### Searching crystals that contain carbon for a target density

Which of the 12 crystals that contain carbon has a density of 13.037 g/cm³, within 0.400 g/cm³? To answer this, candidates were calculated one after another with r2SCAN in VASP 6.6.1. The following table gives the known mean atomic mass of each candidate.

```
candidate            mean atomic mass (u)
Nb5MoP3C3 (P3m1)                     57.5
NdRh3C (Pm-3m)                       93.0
Zr3NbC4 (R-3m)                       51.8
ZrTa3C2 (C2/m)                      109.7
Y3H5C (P-62m)                        31.5
Hf2CN (C2/m)                         95.7
Hf2Nb2PC2N (I4/mmm)                  76.5
WC (P6_3mc)                          97.9
HfTa2C3 (Immm)                       96.1
Ti2CN (Cmmm)                         30.4
Zr2Nb3C2N3 (I4mm)                    52.7
Cs2CO3 (P6_3/mcm)                    54.3
```

In previous work on crystals that contain carbon, crystals with a higher mean atomic mass were found for the most part to have a higher density. This observation informed the order in which candidates were examined.

The first candidate, Y3H5C, gave a density of 4.057 g/cm³.

To raise the value, a candidate with a higher mean atomic mass was selected. WC, with 97.9 u, gave 12.863 g/cm³.

As the value lies within the tolerance, this is the crystal sought, found after two runs.